Which of 13 crystals of space group P1 has a band gap of 2.8 eV, within 0.1 eV? The band gap is calculated with LDA in GPAW, one candidate at a time. Structures: relaxed with PBE before these calculations. The table gives the known mean atomic mass for every candidate.

```
candidate     mean atomic mass (u)
CsRbSb4S8                     68.7
Zn4Si2GeSnN8                  38.8
Co2Ni2SiGe3                   60.2
Si10GeSn8C                    65.8
Ga4Ag4TeSeS6                  69.3
Sc2AlIn3N6                    45.4
TlAgTeS                      118.0
AlGa3Sb2As2                   78.7
Al4Sb2AsP                     57.2
AlGa2In3N6                    49.6
TaNbAl2N4O2                   41.6
ZnCuPd2Ir4B4                  96.2
HfSi2SnO8                     40.1
```

Earlier results for crystals of space group P1 show that those with a higher mean atomic mass mostly have a smaller band gap. This guides the choice. The first run, for HfSi2SnO8, gives 3.2 eV. Too high. Next is AlGa2In3N6, whose mean atomic mass is higher (49.6 u). Result: 0.8 eV. The last two results, joined by a straight line, point to a mean atomic mass near 41.7 u. TaNbAl2N4O2, at 41.6 u, comes nearest and gives 2.8 eV. This matches 2.8 eV within the tolerance, so this crystal is the one looked for.